We search 17 crystals that contain scandium for an elastic constant C33 of 309.8 GPa within 10.0 GPa, running PBE in SIESTA for one candidate after another. Known values of volume per atom from earlier calculations are collected here for all candidates.

| candidate | structure | volume per atom (Å³) |
|---|---|---|
| LiScF4 | R-3m | 11.38 |
| ScAuF4 | R-3m | 13.87 |
| ScTaS2 | P-3m1 | 16.39 |
| ScAgF4 | R-3m | 13.50 |
| ScInO3 | R32 | 12.75 |
| ScInN2 | P-4m2 | 15.50 |
| ScH2F | P4/mmm | 15.35 |
| Sc2InN3 | I4/mmm | 12.17 |
| ScGaN2 | P4/mmm | 10.92 |
| Sc2SnPbO6 | R-3 | 14.82 |
| ScZnInO4 | R3m | 13.17 |
| YScAlN3 | P3m1 | 11.61 |
| Li6LaSc | R-3m | 22.97 |
| Li6ScPb | R-3m | 19.78 |
| CaSc2CO2 | I4/mmm | 15.25 |
| ScInN2 | R-3m | 12.41 |
| ScInO3 | R3c | 12.72 |

The choice of candidate follows a trend seen in earlier results for crystals that contain scandium: a larger volume per atom mostly comes with a lower elastic constant C33.

First, ScInO3 (R32) is calculated, giving an elastic constant C33 of 213.0 GPa. That is too low, so a crystal with a smaller volume per atom comes next: ScGaN2, with a volume per atom of 10.92 Å³. It gives 310.2 GPa. With this result, the sought crystal is found and the search is complete.